Using PBEsol in the unnamed code, we calculate the basal-plane Drude plasma energy of 11 crystals of space group P-6m2 one by one until a value of 6.195 eV, within 0.200 eV, is found.

The table below lists the Fermi velocity of the candidates, as obtained in earlier calculations.

```
candidate,mean Fermi velocity (×10⁵ m/s)
SrMgGe,2.90
TaRuGe,5.88
AlCu2Ag,9.28
PtRh3,3.52
Cu2SnSb,8.46
ZrWGe2,3.76
V2CN,4.19
SrCdGe,4.18
CuRu3,5.19
AgPd2Sn,6.63
InAg2Sb,9.37
```

For crystals of space group P-6m2, earlier results indicate that the basal-plane Drude plasma energy is mostly higher when the Fermi velocity is higher. The search makes use of this.

The search begins with ZrWGe2. Its basal-plane Drude plasma energy is 4.476 eV.

With the result below the target, we continue with TaRuGe, whose Fermi velocity is higher at 5.88 ×10⁵ m/s. It gives 5.063 eV.

This is too low, so a crystal with a higher Fermi velocity comes next: Cu2SnSb, whose Fermi velocity is 8.46 ×10⁵ m/s. It gives 7.577 eV.

A linear estimate from the last two results places the target near a Fermi velocity of 7.04 ×10⁵ m/s. The closest remaining candidate is AgPd2Sn (6.63 ×10⁵ m/s), which yields 6.188 eV.

This crystal is therefore the one that was sought, and the search ends after four runs.